## A target transverse speed of sound sought across crystals of space group P4/mmm

The aim is to identify, among 9 crystals of space group P4/mmm, a crystal whose transverse speed of sound is 3.772 km/s to within 0.040 km/s. Candidates are calculated one after another with MACE-MPA-0 using MACE. Each candidate's mean nearest-neighbour distance has already been calculated. The values are given in the table below.

```
candidate,mean nearest-neighbour distance (Å)
NaLaHf2O6,2.210
TaCo2Ag,2.625
Ce2AlRuO6,2.050
Li6BrClO2,2.133
Sr2NbSnO6,2.217
MnFeNiPt,2.572
TaCo6Mo,2.540
La2ScGaO6,2.128
BaNbPO2,2.366
```

The choice of candidate is guided by earlier results for crystals of space group P4/mmm: where the mean nearest-neighbour distance is larger, the transverse speed of sound is mostly lower.

For MnFeNiPt, the first crystal calculated, the transverse speed of sound is 2.807 km/s. Too low, so the search moves to a smaller mean nearest-neighbour distance. La2ScGaO6, with 2.128 Å, gives 3.772 km/s. This value lies within the tolerance, which identifies the crystal sought. The search stops after two runs.